### Selecting one of the crystals of space group Pm-3m by its volume per atom

Which of the 14 crystals of space group Pm-3m has a volume per atom within 0.80 Å³ of 22.78 Å³? I calculated the candidates in turn with PBE, using VASP. The mean atomic mass of each candidate is already known and is listed below.

```
candidate	mean atomic mass (u)
Si4N	25.27
RuSi4	42.68
Zn3Bi2	122.82
Y4N	73.93
Ba4Nb	128.45
HfMo3Si3	78.66
Li3ReBi	83.20
Zn4Tl	93.18
Be3GeO	23.13
Ge3P4	48.83
Na3AuBi	94.98
B3As5	50.88
Cd3S2	80.27
LuSc4Se3	73.96
```

Among crystals of space group Pm-3m, a higher mean atomic mass has generally gone together with a larger volume per atom in earlier results. The selection here is guided accordingly.

The calculation for HfMo3Si3, the first candidate, gives 19.47 Å³. Since the result is below the target, I chose a crystal with a higher mean atomic mass, namely Zn4Tl (93.18 u), which gave 22.38 Å³. This crystal is therefore the one that was sought.